**Search for the pressure that gives ZrSiS4 (I4_1/amd) a target minimum direct gap**

At which pressure does ZrSiS4 (I4_1/amd) have a minimum direct gap of 2.10 eV? A deviation of up to 0.01 eV is accepted. The search uses rSCAN calculations run in Quantum ESPRESSO. Each crystal structure was first relaxed with HSE06. The present values were calculated afterwards. The set of accessible settings is limited to 0, 1, 2 and 4 GPa.

A first run at 0 GPa gives 2.04 eV. Step one took the extreme setting. The value came out too low. This leaves settings on a single side. 1 GPa is chosen next. The result is 2.07 eV. The last two results define a straight line. It meets the target near 2.0 GPa. The next run is at 2 GPa, the nearest available setting, and gives 2.10 eV. The tolerance is met. The search concludes with three runs in total.